Using PET-OMat-S in UPET, we searched among 11 crystals that contain tin for one whose volume per atom is 13.707 Å³, allowing a deviation of 0.600 Å³, and calculated the candidates one by one.

The following table lists the candidates together with their mean atomic mass, known in advance.

| candidate | structure | mean atomic mass (u) |
|---|---|---|
| Hg3SnTe2S2 | P4/mmm | 130 |
| SrSnS3 | R3m | 61 |
| Ni2CuSn | P3m1 | 75 |
| ZrSnO4 | P2_1/c | 46 |
| LiAgSnAs2 | P-4m2 | 77 |
| GeSn6C | Cm | 100 |
| HfSnPb2S6 | Pmm2 | 90 |
| RuSn2 | I4/mcm | 113 |
| SiGe6Sn | P3m1 | 73 |
| NbFeSn2O6 | Amm2 | 48 |
| CdCu2SnSe3S | Cm | 78 |

Earlier results for crystals that contain tin show that those with a higher mean atomic mass mostly also have a larger volume per atom, and this was used to guide the choice of candidates.

Our starting point was HfSnPb2S6, for which the calculation gave 27.358 Å³.

With the value above the target, we moved to ZrSnO4, whose mean atomic mass of 46 u is lower, and found 12.880 Å³.

Drawing a straight line through the two most recent results points to a mean atomic mass of roughly 49 u. Among the candidates left, NbFeSn2O6 lies closest, at 48 u, and its calculation returned 13.908 Å³.

This is the crystal that was sought, so the search ended here after three runs.